**Screening crystals of space group I4/mcm for a target mean nearest-neighbour distance**

This search looks for a mean nearest-neighbour distance of 2.429 Å, within 0.040 Å, among 10 crystals of space group I4/mcm. Each candidate is calculated in turn, using PBE+D3(BJ) in CP2K 2026.2.

Each candidate's mean atomic mass is already known. It is listed below.

| candidate | mean atomic mass (u) |
|---|---|
| NaAuF4 | 49.33 |
| AgAuF4 | 63.47 |
| KHF2 | 19.53 |
| KAlTe2 | 80.32 |
| Cd5Ge3H | 86.77 |
| KInTe2 | 102.28 |
| RbPb2I5 | 141.80 |
| CdGeS2 | 62.29 |
| Mg5Ge3H | 37.82 |
| Sr5Ge3H | 73.00 |

Earlier results for crystals of space group I4/mcm show that those with a higher mean atomic mass mostly have a larger mean nearest-neighbour distance. This guides the choice. The search begins with KInTe2, which gives 3.047 Å. Above the target, so we move to a lower mean atomic mass. CdGeS2 has 62.29 u and gives 2.455 Å. Done. CdGeS2 gives 2.455 Å, which meets the target. Total: two runs.